**A worked search: density across crystals that contain ruthenium**

This example shows how to search 14 crystals that contain ruthenium for a density of 6.6 g/cm³, to within 0.2 g/cm³, by calculating the density of one candidate at a time with r2SCAN in GPAW. The table below lists the mean atomic mass of each candidate, which is already known.

| candidate | mean atomic mass (u) |
|---|---|
| NiRu2 (Immm) | 86.94 |
| NiIrRu2Si8 (P2/m) | 56.48 |
| RuAs (Pnma) | 88.00 |
| RhRu2 (Cmcm) | 101.68 |
| CoNiPdRuSi8 (Cm) | 45.82 |
| AlRu (CsCl type) | 64.03 |
| RuMoCN (P3m1) | 55.76 |
| Al4Ir2Ru2Mo (P3m1) | 87.83 |
| HfInIrRu (F-43m) | 146.65 |
| AlCuRu (Imma) | 63.87 |
| HfNbRu2Mo4 (P4/mmm) | 107.17 |
| NiRu2SiGe2 (P3m1) | 72.36 |
| BaRu2P2 (I4/mmm) | 80.28 |
| TiTaCoRu (P4mm) | 97.20 |

We can use earlier results for crystals that contain ruthenium here: those with a higher mean atomic mass mostly have a higher density, so this guides the choice.

1. First, CoNiPdRuSi8: the calculation gives 5.4 g/cm³.
2. The result is below the target, so the next candidate should have a higher mean atomic mass. We choose NiIrRu2Si8, with 56.48 u, and get 6.4 g/cm³.

This is within the tolerance, so this crystal is the one we were looking for.